## Volume per atom of ZnBe3Se3S (R3m) as a function of share of Se replaced by Te

We seek the share of Se replaced by Te at which ZnBe3Se3S (R3m) has a volume per atom of 20.1 Å³, to within 0.2 Å³. The volume per atom is calculated with MACE-MPA-0+D3(BJ) using MACE. Consider only 0, 33.3, 66.7 and 100 %, since runs at any other setting are not possible here.

The run at 100 % returns 21.4 Å³.

At the outermost setting the value is too high. The remaining candidates all lie on one side, and the next is 33.3 %. This run gives 18.9 Å³.

A straight line through the last two runs reaches the target at about 65 %. The nearest available setting is 66.7 %, which gives 20.1 Å³.

This meets the target of 20.1 Å³ within the tolerance. The search ends after three runs.